# Finding a crystal with a given Debye temperature among crystals of space group C222 that contain silicon

Exercise: which of 12 crystals of space group C222 that contain silicon has a Debye temperature of 786.4 K, within 20.0 K? The Debye temperature is calculated with PET-MAD-S 1.6 in UPET, one candidate at a time. Each candidate's volume per atom is known from earlier calculations and is shown in the table.

```json
[
  {"candidate": "Ti2NbVSi8", "volume per atom (Å³)": 13.66},
  {"candidate": "SiGeSn2", "volume per atom (Å³)": 22.60},
  {"candidate": "TiV2Si6", "volume per atom (Å³)": 12.83},
  {"candidate": "Si4GeSn", "volume per atom (Å³)": 22.82},
  {"candidate": "HfTi2VSi8", "volume per atom (Å³)": 14.04},
  {"candidate": "Ta2MoSi6", "volume per atom (Å³)": 13.87},
  {"candidate": "Ca2Au3PdSi4", "volume per atom (Å³)": 18.48},
  {"candidate": "Ti2VWSi8", "volume per atom (Å³)": 13.30},
  {"candidate": "HfTa2Si6", "volume per atom (Å³)": 14.79},
  {"candidate": "HfTi2VSi4Ge4", "volume per atom (Å³)": 14.97},
  {"candidate": "Ti2TaVSi8", "volume per atom (Å³)": 13.59},
  {"candidate": "Ca2AuPd3Si4", "volume per atom (Å³)": 17.69}
]
```

Among crystals of space group C222 that contain silicon, a larger volume per atom mostly goes with a lower Debye temperature. This is known from earlier results, and it guides our choice. For SiGeSn2, the first candidate, we get 187.5 K. The value falls short of the target. Next is TiV2Si6, with a smaller volume per atom, namely 12.83 Å³. The calculation gives 787.5 K. This matches the target of 786.4 K, so this crystal is the answer.